Which pressure gives AlIn3As3P (Pm) a volume per atom of 25.42 Å³, within 0.10 Å³? To find out, we ran PBE calculations in CP2K 2026.2 at several settings. The available settings for this search are 0, 1.5, 3, 4.5 and 6 GPa, so the answer has to be taken from these alone.

Starting at 0 GPa, we obtain 27.29 Å³.

With the value too high, the choice of the next setting follows from the fact that pressure lowers the volume per atom. Accordingly, 1.5 GPa is tried next, and it yields 26.60 Å³.

Drawing a straight line through the two most recent points gives roughly 4.1 GPa for the target. The closest setting we can use is 4.5 GPa, and it yields 25.47 Å³.

This is within the tolerance of the target, so the search ends here.